The strain along [001] under uniaxial stress that gives W3MoS8 (Imm2) a chosen density

The search varies the strain along [001] under uniaxial stress until the density of W3MoS8 (Imm2) matches 7.54 g/cm³ within 0.01 g/cm³, using PET-OMAD-S+D3(BJ) in UPET. Only the settings -1.2, 0, +1.2 and +2.4 % are available for this search.

At 0 %, the first calculation gives 7.59 g/cm³.

So far the result is too high, and stretching a crystal usually lowers its density. The next run therefore uses +1.2 % and yields 7.54 g/cm³.

With this result inside the tolerance, the search concludes after two runs.